Problem: determine the pressure that gives In2Ge2O7 (C2/m) a band gap of 4.412 eV ± 0.010 eV. Method: GLLB-SC, as run in GPAW. The crystal structures were relaxed beforehand with r2SCAN. The setting can take only the values 0, 1.5, 3 and 6 GPa, and each run uses one of these.

At 0 GPa, the starting point, the result is 4.344 eV. An extreme setting was used first, and the value it produced is below the target. Because no setting lies further out, the search proceeds inward to 3 GPa, which gives 4.485 eV. The last two results, joined by a straight line, meet the target at about 1.4 GPa. At 1.5 GPa, the available setting closest to this, the result is 4.417 eV. The result lies within the tolerance of the target value, and the search stops after three runs.

In order of execution, the runs described above are as follows.

| pressure (GPa) | band gap (eV) |
|---|---|
| 0 | 4.344 |
| 3 | 4.485 |
| 1.5 | 4.417 |